The goal is the share of Ni replaced by Co at which Al7Ni5Pt2 (P2/m) has a net spin moment per atom of 0.164 μB, to within 0.002 μB. Each run uses PBEsol in VASP. Calculations can be done for 20, 60, 80 and 100 % and for no other setting.

A first calculation at 20 % gives 0.030 μB. The result is too low, and the first run sat at the edge of the range. So only one direction is left. Running 80 % gives 0.164 μB. This meets the target, 0.164 μB, within the tolerance. The search took two runs.